**Band gap of Ge2SeS (Pmn2_1) as a function of pressure**

For Ge2SeS (Pmn2_1), which pressure gives a band gap of 0.79 eV within 0.02 eV? Calculations with PBEsol in GPAW decide. Structures: relaxed with rVV10 before these calculations. Runs can be made only at 0, 1.5, 3 and 4.5 GPa.

The first run is at 0 GPa and gives 0.96 eV. Since the first run already sat at an end of the range and came out too high, every remaining candidate lies on one side of it. Next: 3 GPa. Result: 0.66 eV. Estimate (straight line, last two runs): 1.7 GPa. Available setting closest to it: 1.5 GPa, with 0.79 eV. That meets the target of 0.79 eV within the tolerance, so no further run is needed.

The runs, in order of execution:

```
pressure (GPa)  band gap (eV)
0                        0.96
3                        0.66
1.5                      0.79
```